**Searching crystals that contain antimony for a target longitudinal speed of sound**

The longitudinal speed of sound of 12 crystals that contain antimony is calculated one by one with PET-OMAD-S in UPET 0.3.1 until one comes within 0.06 km/s of 4.57 km/s. Each candidate's mean atomic mass is known beforehand and is shown in the following table.

```
candidate	structure	mean atomic mass (u)
Sc4NiPd3Sb4	P-43m	87.07
Ga6SbAs2P3	C2	65.24
Ga8Bi2SbP5	R3m	78.27
Al3GaSb2AsP	Pm	62.51
Al4SbAs2P	P-42m	51.31
InPt4Sb	C2/m	169.48
Zn2SnPbSb2As2	P1	106.25
AlIn2SbAs2	I-4m2	88.04
SrCaSbI	Pmmm	94.09
AlSb	wurtzite	74.37
AlIn6Sb7	I-4m2	112.02
Ga6Sb5As	Cm	91.84
```

Since earlier results for crystals that contain antimony show that those with a higher mean atomic mass mostly have a lower longitudinal speed of sound, the mean atomic mass of each candidate offered a guide to where its longitudinal speed of sound would lie.

AlIn6Sb7 is calculated first. Its longitudinal speed of sound is 3.66 km/s. This is too low, so a crystal with a lower mean atomic mass is next: AlSb, whose mean atomic mass is 74.37 u. It gives 4.56 km/s. This is the crystal sought, since its result meets the target of 4.57 km/s.